**Tuning the density of Cd3Te2Se (I-4m2) by varying the biaxial strain in the (001) plane**

For Cd3Te2Se (I-4m2), a density of 5.784 g/cm³ is wanted, with a tolerance of 0.005 g/cm³. The biaxial strain in the (001) plane is changed from run to run, and the density is calculated each time with PBEsol in VASP 6.6.1. Calculations can be run only at the following settings: -1.6, -0.8, 0, +0.8 and +1.6 %.

First, the calculation is run at -0.8 %, giving 5.810 g/cm³. So far the result is too high. It is known that stretching a crystal usually lowers its density. Accordingly, +0.8 % is tried next, and 5.756 g/cm³ is obtained.

From the last two runs, a straight line gives about -0.03 % for the target. The closest available setting, 0 %, is chosen, and 5.782 g/cm³ is found. The required accuracy has been reached, and the search is finished with three runs.